The task is to tune the strain along [001] under uniaxial stress for GaBi (zinc blende) until its uniaxial stress is 0.44 GPa, give or take 0.06 GPa. Each run is a PET-OMat-S calculation in UPET. Runs are possible only at -1.6, -0.8, +0.8 and +1.6 %.

Starting at +0.8 % gives 0.32 GPa. We try +1.6 % next, because the value is too low and more stretching needs more tensile stress. The run gives 0.60 GPa. The search ends without a match. The target of 0.44 GPa falls between the results for +0.8 % and +1.6 %. These are neighbouring settings, but both miss the tolerance. We report +0.8 %, which gives 0.32 GPa. Linear interpolation puts the target near +1.14 %.